We search 13 crystals of space group Imm2 for a minimum direct gap of 1.61 eV within 0.04 eV. The minimum direct gap of each candidate is calculated separately with PBE+D3(BJ) in VASP.

The table below gives the formation energy of each candidate. All values come from earlier calculations.

| candidate | formation energy (eV/atom) |
|---|---|
| Sb2CO5 | -1.203 |
| AlB7P8 | 0.186 |
| W3MoSe2S6 | -0.862 |
| Sc2CO5 | -2.497 |
| B4AsN3 | -0.226 |
| Li3AgAuCl5 | -1.224 |
| Zn2CdSnO4 | -1.025 |
| Cd3Pb5O8 | -0.977 |
| W3MoS8 | -0.963 |
| WMoTeSe3 | -0.481 |
| Mo2TeSe3 | -0.564 |
| Li3AgAuH5 | -0.156 |
| GeSb2O5 | -0.974 |

For crystals of space group Imm2, earlier results link the formation energy to the minimum direct gap. Those with a higher formation energy mostly have a smaller minimum direct gap. The search makes use of this trend.

The search starts with WMoTeSe3, which gives 0.86 eV. Since the value is too low, Li3AgAuCl5 is taken next for its lower formation energy of -1.224 eV/atom. The result is 1.80 eV. A straight line through the last two results puts the target at a formation energy of about -1.074 eV/atom. Of the remaining candidates, Zn2CdSnO4 comes nearest, with -1.025 eV/atom. It gives 1.08 eV. A linear estimate gives a formation energy of about -1.171 eV/atom. Among the remaining candidates, Sb2CO5 comes closest at -1.203 eV/atom. It gives 1.26 eV. The search ended without a match after four runs. Based on the results so far and the search rule, the sought crystal should have a formation energy between -1.224 eV/atom and -1.203 eV/atom. None of the untried candidates falls in this range. The closest result was that of Li3AgAuCl5, with 1.80 eV.